### Selecting from crystals that contain cadmium a crystal with a required density

The question in this section is which of 11 crystals that contain cadmium has a density of 5.109 g/cm³, to within 0.200 g/cm³. The density was calculated one candidate at a time with PBE in VASP 6.6.1.

The mean atomic mass was already available for all the candidates and is listed below.

\begin{tabular}{lr}
\hline
candidate & mean atomic mass (u) \\
\hline
Be2CdSe3 (P6/mmm) & 61.22 \\
Ta3Cd (P6/mmm) & 163.81 \\
Zr2CdSnTe4 (I-42m) & 115.50 \\
CrCd2 (P6/mmm) & 92.27 \\
CdI (rock salt) & 119.66 \\
Be3Cd2O3 (P-6m2) & 37.48 \\
CdCoCl4 (P-6m2) & 52.19 \\
CdAg2 (cubic Laves) & 109.38 \\
CrCdB3 (cubic perovskite) & 39.37 \\
Cd2TeO3 (P-6m2) & 66.74 \\
MgCd3Se4 (P-3m1) & 84.68 \\
\hline
\end{tabular}

The choice of candidates was guided by earlier results for crystals that contain cadmium, in which a higher mean atomic mass is mostly accompanied by a higher density. First, MgCd3Se4 was calculated, and the result is 5.930 g/cm³. Since the result is too high, I moved to Cd2TeO3, whose mean atomic mass is lower at 66.74 u, and this gives 6.737 g/cm³. This is further from the target than before, despite the mean atomic mass of Cd2TeO3, so the mean atomic mass alone cannot guide the search. I carried on nonetheless. Since the result is too high, I moved to CrCdB3, whose mean atomic mass is lower at 39.37 u, and this gives 4.018 g/cm³. A linear estimate based on the last two results suggests a mean atomic mass of about 50.35 u. Of the remaining crystals, CdCoCl4 (52.19 u) lies nearest to this, and its result is 3.607 g/cm³. The rule of thumb does not work for CdCoCl4, whose result moved away from the target. The mean atomic mass is evidently not the whole story, and the search goes on. Since the result is too low, I moved to Be2CdSe3, whose mean atomic mass is higher at 61.22 u, and this gives 5.038 g/cm³. This lies close enough to the target of 5.109 g/cm³, so the search ended with this crystal after five runs.